At which uniaxial strain along z does the pressure of Ta (bcc) reach -1.2 GPa, within 0.4 GPa? PBE calculations in the unnamed plane-wave code are used to find out. Runs are available only at -3, -2.5, -2, -1.5, -1, -0.5, +0.5, +1, +1.5, +2, +2.5 and +3 %.

Run 1 at -1.5 %: 3.0 GPa. The result so far is too high. Since stretching a crystal lowers the pressure in it, the next run uses +1 %, which gives -1.9 GPa. From the last two runs, a straight line places the target at roughly +0.64 %, so the nearest available setting, +0.5 %, is run next and gives -1.0 GPa. The result matches the target of -1.2 GPa within the tolerance, so the search stops after three runs.

The table below lists all runs described above in the order in which they were made.

| strain (%) | pressure (GPa) |
|---|---|
| -1.5 | 3.0 |
| 1 | -1.9 |
| 0.5 | -1.0 |